### Which of the films with (001) faces has the wanted ionisation energy

We search 8 films with (001) faces for an ionisation energy of 7.43 eV, with a tolerance of 0.10 eV. Candidates are calculated one by one using PBE in CP2K.

For each candidate the mean nearest-neighbour distance is already known from previous calculations, as shown below.

| candidate | crystal structure | film | mean nearest-neighbour distance (Å) |
|---|---|---|---|
| HfGeO4(001) | I4_1/a | 7.8 Å | 1.8518 |
| HfO2(001) | Pbca | 5.0 Å | 1.9978 |
| Ca3Sn2Br10(001) | – | 11 Å, Sn at the surface | 2.8604 |
| GeSnO4(001) | P2/c | 7.6 Å | 1.8984 |
| Ba2PbO4(001) | I4/mmm | 20.1 Å | 2.3473 |
| ScN(001) | rock salt | 11.2 Å | 2.2064 |
| ScTaO4(001) | P2/c | 5.2 Å | 1.8929 |
| MgO(001) | rock salt | 6.3 Å | 2.1416 |

Earlier results for films with (001) faces show that those with a larger mean nearest-neighbour distance mostly have a lower ionisation energy. This guides the choice of the next candidate.

First we calculate ScTaO4(001): the ionisation energy is 6.92 eV. The value is too low. HfGeO4(001), with a smaller mean nearest-neighbour distance of 1.8518 Å, comes next and gives 7.49 eV. The result matches the target of 7.43 eV, so this is the crystal sought. The search ends after two runs.